CeO2 (CdI2 type): the pressure that gives a band gap of 2.22 eV within 0.01 eV is sought. Each run uses PBE+D3(BJ) in the unnamed plane-wave code. We can compute at 0, 0.3, 0.7, 1.5, 5, 7.5 and 10 GPa, and at no setting in between.

At 0 GPa the result is 2.25 eV. Starting at an end of the range gave a value that was too high. That leaves settings on one side only. The next run uses 0.7 GPa and gives 2.22 eV. This result is close enough to 2.22 eV, and the search ends.